Target: lattice parameter c of ZrO2 (P4_2/nmc) equal to 5.38 Å, tolerance 0.01 Å. Variable: share of Zr replaced by Sn. Method: r2SCAN. Program: VASP. Runs are available only at the following settings: 0, 25, 50, 75 and 100 %.

The first run is made at 100 % and gives 5.42 Å. First run: boundary setting, value too high. Consequently only one direction is open. The next run, with 50 %, returns 5.31 Å. The last two results, joined by a straight line, put the target near 82 %. The run is made at 75 %, the closest available setting, and gives 5.38 Å. This is within the tolerance, and the search ends.

Each run described above appears below, ordered by time of execution.

| share replaced (%) | c (Å) |
|---|---|
| 100 | 5.42 |
| 50 | 5.31 |
| 75 | 5.38 |